Problem: find a crystal among 14 crystals of space group P6/mmm with a volume per atom of 23.800 Å³, within 0.800 Å³. Method: calculate the volume per atom with rev-vdW-DF2 in CP2K 2026.2, candidate by candidate. Each candidate's mean atomic mass is already available, as the table shows.

| candidate | mean atomic mass (u) |
|---|---|
| BaPb5 | 196 |
| BaGa2 | 92 |
| LaAg2 | 118 |
| LaYRh6Sn4 | 110 |
| MgB2 | 15 |
| YB2 | 37 |
| LuB2 | 66 |
| LaYGa4Rh6 | 94 |
| ZrB2 | 38 |
| MoB2 | 39 |
| Zr | 91 |
| LaGa2 | 93 |
| NbB2 | 38 |
| Ti | 48 |

For crystals of space group P6/mmm, earlier results show that mean atomic mass and volume per atom mostly rise together: a higher mean atomic mass usually means a larger volume per atom. The choice follows from this. The first candidate is BaGa2, with a volume per atom of 29.022 Å³. Since the value is too high, we choose LuB2, whose mean atomic mass is lower, at 66 u. Its result is 10.999 Å³. From a straight line through the two latest results, we expect the target near a mean atomic mass of 84 u. The nearest remaining candidate is Zr, with 91 u, which gives 23.012 Å³. Its value matches the target of 23.800 Å³ within the tolerance, and the search stops after three runs.